Which of the crystals of space group P-3m1 that contain sulfur reaches a target volume per atom

The question is which of 14 crystals of space group P-3m1 that contain sulfur has a volume per atom of 29.314 Å³, within 0.500 Å³. To answer it, the volume per atom is calculated with r2SCAN in VASP, one candidate after the other.

Each candidate is listed here with its mean atomic mass, which needs no new calculation.

```json
[
  {"candidate": "Ce2TeS2", "mean atomic mass (u)": 94.39},
  {"candidate": "Cd2PbS3", "mean atomic mass (u)": 88.03},
  {"candidate": "Hg3Te2S", "mean atomic mass (u)": 148.17},
  {"candidate": "BaAg2S2", "mean atomic mass (u)": 83.44},
  {"candidate": "Sr2CaS3", "mean atomic mass (u)": 51.92},
  {"candidate": "ZnSn2S3", "mean atomic mass (u)": 66.50},
  {"candidate": "Y2AsTe2S", "mean atomic mass (u)": 90.00},
  {"candidate": "Y2PTe2S", "mean atomic mass (u)": 82.67},
  {"candidate": "Ba3P2S8", "mean atomic mass (u)": 56.19},
  {"candidate": "AlInCu2S4", "mean atomic mass (u)": 49.64},
  {"candidate": "Y2SbTe2S", "mean atomic mass (u)": 97.81},
  {"candidate": "Bi2SbTe2S", "mean atomic mass (u)": 137.83},
  {"candidate": "Zr4SeC2S", "mean atomic mass (u)": 62.49},
  {"candidate": "GaAuS2", "mean atomic mass (u)": 82.70}
]
```

Earlier results for crystals of space group P-3m1 that contain sulfur show that those with a higher mean atomic mass mostly have a larger volume per atom. This guides the choice of candidates. First in line is Cd2PbS3, with a calculated value of 22.267 Å³. Since the value is too low, we turn to Bi2SbTe2S, with a higher mean atomic mass of 137.83 u. The result is 29.627 Å³. This crystal meets the target within the tolerance, which ends the search after two runs.